**Search for the pressure that gives Li4ZnCd3As4 (P-43m) the wanted volume per atom**

The aim is to find the pressure at which Li4ZnCd3As4 (P-43m) has a volume per atom of 18.4 Å³ (within 0.1 Å³), using PBE+D3 calculations carried out with CP2K. At 0, 2, 4 and 6 GPa, and at no other setting, runs could be performed.

The search begins at 0 GPa, where the result is 19.6 Å³. It is known that pressure lowers the volume per atom. With the current value too high, 4 GPa is chosen next and yields 18.4 Å³. The result meets the target of 18.4 Å³ within the tolerance, which ends the search.